**Films with (100) faces that contain germanium screened for a given ionisation energy**

Among 13 films with (100) faces that contain germanium, one with an ionisation energy of 4.56 eV, within 0.20 eV, was sought. Each candidate was calculated in turn with HSE06@PBE in GPAW 26.7.0. Before these calculations, the structures had been relaxed with r2SCAN.

For each candidate the band gap was known from earlier calculations, as listed in the following table.

| candidate | crystal structure | film | band gap (eV) |
|---|---|---|---|
| SiGe5(100) | I-4m2 | 6.0 Å, H-capped | 2.1 |
| Li2GeO3(100) | Cmc2_1 | 14.5 Å | 5.6 |
| Si2Ge3Sn(100) | I-4m2 | 8.1 Å, H-capped | 1.5 |
| ZrSiGe2O8(100) | Cmmm | 9.3 Å | 2.7 |
| SiGe2(100) | C2/m | 11.9 Å, H-capped | 1.6 |
| SiGeO4(100) | Cmmm | 15.2 Å | 4.8 |
| GeO2(100) | Pbcn | 4.3 Å | 4.0 |
| LaTaSiGeO8(100) | I-4m2 | 10.4 Å | 4.4 |
| Li2GePbS4(100) | I-42m | 16.2 Å | 2.7 |
| Si2Ge(100) | Imm2 | 7.8 Å, H-capped | 1.9 |
| SiGe(100) | Ama2 | 9.8 Å, H-capped | 1.6 |
| ZrGeO4(100) | Cmmm | 13.1 Å | 2.8 |
| Si3Ge(100) | Pmn2_1 | 3.9 Å, H-capped | 3.7 |

The choice was guided by earlier results for films with (100) faces that contain germanium, in which a larger band gap mostly went with a higher ionisation energy.

The calculation for Li2GePbS4(100), taken first, gave 6.78 eV. This was too high, so a crystal with a smaller band gap came next: Si2Ge3Sn(100), whose band gap was 1.5 eV. It gave 4.66 eV. Si2Ge3Sn(100) gave 4.66 eV, which met the target. In all, two runs were made.